### Sifting through crystals of space group Pmmm that contain tin in pursuit of a given bulk modulus

Here the search runs over 14 crystals of space group Pmmm that contain tin: the aim is a bulk modulus of 127.2 GPa, within 3.0 GPa, and each candidate is calculated on its own with MACE-MPA-0 in MACE 0.3.16.

Previous calculations supply the formation energy of all the candidates, gathered in the table below.

```json
[
  {"candidate": "Si3SnO8", "formation energy (eV/atom)": -2.3857},
  {"candidate": "ZrHfSn2O8", "formation energy (eV/atom)": -2.6927},
  {"candidate": "ZrHfSiSnO8", "formation energy (eV/atom)": -2.7937},
  {"candidate": "NiCu2Pd3Sn2", "formation energy (eV/atom)": -0.2753},
  {"candidate": "HfSiGeSnO8", "formation energy (eV/atom)": -2.3505},
  {"candidate": "SnSiO4", "formation energy (eV/atom)": -2.0739},
  {"candidate": "Ni7Cu4PdSn4", "formation energy (eV/atom)": -0.1293},
  {"candidate": "Ti2GeSnO8", "formation energy (eV/atom)": -2.4555},
  {"candidate": "GeSnO4", "formation energy (eV/atom)": -1.7284},
  {"candidate": "SiGeSnPbO8", "formation energy (eV/atom)": -1.6373},
  {"candidate": "Ni2CuSn", "formation energy (eV/atom)": -0.1106},
  {"candidate": "NiCuPdSn", "formation energy (eV/atom)": -0.2344},
  {"candidate": "ZrHfGeSnO8", "formation energy (eV/atom)": -2.6351},
  {"candidate": "SiGeSn6O16", "formation energy (eV/atom)": -1.8808}
]
```

Looking at earlier results for crystals of space group Pmmm that contain tin, a higher formation energy generally comes with a lower bulk modulus. This trend, limited to crystals of space group Pmmm that contain tin, shapes the search.

1. We start with Ti2GeSnO8, which gives 193.7 GPa.
2. Too high, so we turn to a higher formation energy, choosing NiCu2Pd3Sn2 (-0.2753 eV/atom), which gives 127.8 GPa.

This is the crystal being sought, so the search ends here.